**Screening of crystals of space group C2/c that contain oxygen for a specified density**

Which of 11 crystals of space group C2/c that contain oxygen has a density of 5.9 g/cm³, within 0.2 g/cm³? Candidates are calculated one by one, using PBE in SIESTA.

For guidance, the mean atomic mass of each candidate, already known, is tabulated below.

| candidate | mean atomic mass (u) |
|---|---|
| ScTaO4 | 48.3 |
| NaScSi2O6 | 22.0 |
| Y2ZrO5 | 43.6 |
| Zr3HfO8 | 48.3 |
| NaInSi2O6 | 29.0 |
| Ga2O3 | 37.5 |
| Li2HfO3 | 40.1 |
| NaAlSi2O6 | 20.2 |
| Li2ZrO3 | 25.5 |
| SbPO5 | 33.2 |
| Li2TiO3 | 18.3 |

In crystals of space group C2/c that contain oxygen, earlier calculations show the density tending to be higher when the mean atomic mass is higher. Candidates are chosen with this in mind.

1. Starting with NaInSi2O6, the density comes out at 4.0 g/cm³.
2. This is below the target, so a crystal with a higher mean atomic mass was chosen next: ScTaO4, whose mean atomic mass is 48.3 u. It gives 7.1 g/cm³.
3. From the last two results, a linear estimate puts the target at a mean atomic mass of roughly 40.8 u. Among those left, Li2HfO3 is nearest with 40.1 u. It yielded 6.5 g/cm³.
4. The last two results, joined by a straight line, point to a mean atomic mass of about 31.9 u. SbPO5, with 33.2 u, is the closest remaining candidate and gives 4.2 g/cm³.
5. The straight line through the two latest results meets the target at a mean atomic mass of about 38.3 u. Among the remaining crystals Ga2O3, with 37.5 u, is closest, and its result is 4.6 g/cm³.

Search closed after five runs. On the results to date and the rule used to guide the search, the required crystal should have a mean atomic mass between 37.5 u and 40.1 u. None of the candidates not yet tried falls within that range. The nearest result was that of Li2HfO3, at 6.5 g/cm³.